**Exercise: the mean nearest-neighbour distance of Ti4ZnSnN2 (P-6m2) as a function of the biaxial strain in the (0001) plane**

Suppose we need Ti4ZnSnN2 (P-6m2) with a mean nearest-neighbour distance of 2.2448 Å, within 0.0006 Å. Which biaxial strain in the (0001) plane achieves this? Calculations with LDA in GPAW will tell. Calculations are available only at the following settings: -1, -0.5, 0, +0.5 and +1 %.

We begin at −1 % and obtain 2.2395 Å. Physics tells us that stretching a crystal usually moves its atoms apart. With the current value too low, the search moves to 0 %, which gives 2.2450 Å.

This is within the tolerance, so the search ends. Between the runs, an interpolation puts exactly 2.2448 Å at roughly −0.036 %.